**Among crystals that contain tungsten, a crystal with the wanted product of resistivity and mean free path**

Which of 9 crystals that contain tungsten has a product of resistivity and mean free path of 9.7 ×10⁻¹⁶ Ω m², within 0.7 ×10⁻¹⁶ Ω m²? The product of resistivity and mean free path is calculated with PBEsol in VASP 6.6.1, one candidate at a time. Values of the volume per atom for all candidates come from earlier calculations and are shown here.

| candidate | volume per atom (Å³) |
|---|---|
| Ta2WCN2 (P-6m2) | 10.647 |
| VWC2 (Pmm2) | 9.708 |
| HfWMo2N2 (P4mm) | 12.267 |
| Ti3Zn2W (P4/mmm) | 15.279 |
| TaW2 (Fmmm) | 16.242 |
| W2Mo (P-3m1) | 15.606 |
| TaW (P2_1/m) | 16.530 |
| TiWGe4 (P4/mmm) | 15.203 |
| WSiGe (P4/nmm) | 14.156 |

Since earlier results for crystals that contain tungsten show that those with a larger volume per atom mostly have a smaller product of resistivity and mean free path, the volume per atom of each candidate offered a guide to where its product of resistivity and mean free path would lie.

W2Mo is calculated first. Its product of resistivity and mean free path is 7.3 ×10⁻¹⁶ Ω m². This is below the target, and TiWGe4 is chosen next for its smaller volume per atom of 15.203 Å³. It yields 14.8 ×10⁻¹⁶ Ω m². The result is too high. Turning to a larger volume per atom, the next candidate is Ti3Zn2W (15.279 Å³), which gives 12.4 ×10⁻¹⁶ Ω m². The search stops without a match. Based on the values obtained so far, a suitable crystal would need a volume per atom from 15.279 Å³ to 15.606 Å³, and no remaining candidate has one in that range. Of the crystals computed, W2Mo came nearest, with 7.3 ×10⁻¹⁶ Ω m².